Searching crystals of four elements for a chosen minimum direct gap

The aim is to find, among 11 crystals of four elements, a crystal with a minimum direct gap of 5.2 eV, allowing 0.2 eV. Calculations with mBJ in VASP are done for one candidate after another. The geometries were taken from an earlier relaxation with PBEsol.

The known mean atomic mass of each candidate is shown below.

| candidate | structure | mean atomic mass (u) |
|---|---|---|
| ZnHgTeSe | P3m1 | 118.1 |
| Y5ScTa2O14 | C2/m | 48.9 |
| Sc2Ni2SnTe | R3m | 75.6 |
| Mg4SiSnO8 | F-43m | 26.6 |
| Sn2Pb2Te3Se | C2/m | 139.2 |
| AlGa3In2N6 | Cm | 45.8 |
| Ca2ScTaO6 | P4/mmm | 40.2 |
| Sr2ZrSnO6 | P4mm | 48.1 |
| Cd3Hg3SeS5 | Cm | 98.2 |
| ScAl2BiO6 | R3 | 40.4 |
| MgZnGe2O6 | R3 | 33.1 |

For crystals of four elements, earlier results indicate that the minimum direct gap is mostly smaller where the mean atomic mass is higher. This relation helps in choosing which candidate to try.

The first candidate is Sr2ZrSnO6, and its minimum direct gap comes out as 4.6 eV. As the value is too low, the next candidate should have a lower mean atomic mass. For MgZnGe2O6, with 33.1 u, the calculation gives 4.9 eV. Since the value is too low, we move to a crystal with a lower mean atomic mass, namely Mg4SiSnO8 at 26.6 u. Its result is 5.1 eV. This crystal is therefore the one being looked for, and the search stops.